For RbNaTe (half-Heusler), the question is which share of Rb replaced by K gives a lattice parameter a of 7.8810 Å within 0.0100 Å. Each run is a PBEsol calculation in VASP. Calculations are available only at 0, 25, 75 and 100 %.

At 75 %, the starting point, the result is 7.7734 Å. The value is below the target. With one point the direction is unknown, so the next run is at 100 %, giving 7.7163 Å. By linear estimate from the last two runs, the target lies near 28 %. The run at 25 %, the closest setting available, gives 7.8831 Å. This satisfies the tolerance. No more settings are tried.